At which share of Al replaced by In does the lattice parameter a of GaAlP2 (Pm) reach 7.7961 Å, within 0.0100 Å? We answer this with PBEsol calculations in VASP. The available settings are 0, 25, 50, 75 and 100 %. Runs at any other setting are not possible.

The first run, at 75 %, gives 7.9237 Å.

The result is too high, and one run cannot tell us which way to move. At 50 % we get 7.8624 Å.

The linear estimate from the last two runs is about 23 %. The closest setting we can use is 25 %. There the result is 7.7962 Å.

That is within the tolerance, so the search stops here.

All runs described above are listed here in order.

```
share replaced (%)   a (Å)
75                  7.9237
50                  7.8624
25                  7.7962
```